Which biaxial strain in the (0001) plane gives MoSe2 (P6_3/mmc) a mean nearest-neighbour distance of 2.564 Å, to a tolerance of 0.001 Å? Runs with rev-vdW-DF2 in CP2K 2026.2 settle the question. The settings open to calculation are restricted to -2, -1, 0, +1 and +2 %.

At 0 %, the starting point, the result is 2.549 Å.

It is known that stretching a crystal usually moves its atoms apart. With the current value too low, the appropriate next setting is therefore +2 %, giving 2.564 Å. That result lies within the tolerance, and the search is complete.